The aim is to find, among 8 crystals of three elements, a crystal whose maximum zone-centre phonon frequency without LO shift comes to 330.55 cm⁻¹ within 7.00 cm⁻¹. The maximum zone-centre phonon frequency without LO shift of one candidate at a time is calculated with PET-OMat-S in UPET. The following table lists the candidates together with their bulk modulus, which earlier calculations had already provided.

\begin{tabular}{lrr}
\hline
candidate & structure & bulk modulus (GPa) \\
\hline
ZnNiPt2 & C2/m & 190 \\
Co4Si3Ge & Pm & 175 \\
NbNiCu2 & F-43m & 170 \\
TiVW2 & P2/m & 207 \\
Cd2Ni3Sn2 & C2/m & 83 \\
Zr3TaSi8 & C222 & 131 \\
TiNbCo6 & P4/mmm & 199 \\
CrCoB8 & P2/m & 251 \\
\hline
\end{tabular}

Since earlier results for crystals of three elements show that those with a higher bulk modulus mostly also have a higher maximum zone-centre phonon frequency without LO shift, the bulk modulus served as a guide in choosing the next candidate.

The search starts with ZnNiPt2, whose maximum zone-centre phonon frequency without LO shift comes out at 233.55 cm⁻¹.

To bring the value up, the search turns to TiVW2, which has a higher bulk modulus of 207 GPa. Its result is 264.07 cm⁻¹.

From a straight line through the previous two points, the target should correspond to a bulk modulus of about 244 GPa. The candidate nearest to this is CrCoB8, with 251 GPa, which gives 877.55 cm⁻¹.

The search therefore closed without finding a suitable crystal. Both the rule that guided it and the values obtained so far suggest a bulk modulus between 207 GPa and 251 GPa, yet none of the candidates still untried lies within those bounds. The value for TiVW2, 264.07 cm⁻¹, was the closest one reached.